Using LDA in the unnamed plane-wave code, we calculate the work function of 11 films that contain carbon one at a time until one reaches 5.17 eV, within 0.05 eV. Earlier calculations provide the mean nearest-neighbour distance for all of the candidates, summarised in the table that follows.

| candidate | crystal structure | film | mean nearest-neighbour distance (Å) |
|---|---|---|---|
| TaGeC2(10-10) | P6_3mc | 5.6 Å | 1.9616 |
| TiTa3C3(11-20) | R3m | 7.7 Å | 2.0597 |
| YTaC2(11-20) | R-3m | 8.1 Å | 2.1896 |
| Pa3Si2C4(001) | – | 9 Å, Si at the surface | 1.9035 |
| Ta2Nb4C3(110) | C2/m | 8.9 Å | 2.1071 |
| Si2Ge3C(100) | Imm2 | 5.5 Å | 2.0443 |
| Pa3Ge2C4(001) | – | 9 Å, Ge at the surface | 1.9668 |
| SiSn2C(11-20) | R3m | 5.8 Å | 2.0935 |
| Nb2CN(10-10) | R-3m | 5.4 Å | 2.0118 |
| Si4Ge3C(010) | Cm | 7.3 Å | 2.1101 |
| MoSiC2(11-20) | P6_3mc | 7.7 Å | 1.8727 |

For films that contain carbon, earlier results indicate that the work function is mostly smaller where the mean nearest-neighbour distance is larger. This relation helps in choosing which candidate to try.

The first candidate is Si4Ge3C(010), and its work function comes out as 4.94 eV. As the value is too low, the next candidate should have a smaller mean nearest-neighbour distance. For TiTa3C3(11-20), with 2.0597 Å, the calculation gives 4.12 eV. The result for TiTa3C3(11-20) moved away from the target, against the rule of thumb, so the mean nearest-neighbour distance is evidently not all that matters. The search continues. Since the value is too low, we move to a crystal with a smaller mean nearest-neighbour distance, namely Pa3Si2C4(001) at 1.9035 Å. Its result is 5.18 eV. The value for Pa3Si2C4(001), 5.18 eV, lies close enough to 5.17 eV, which concludes the search after three runs.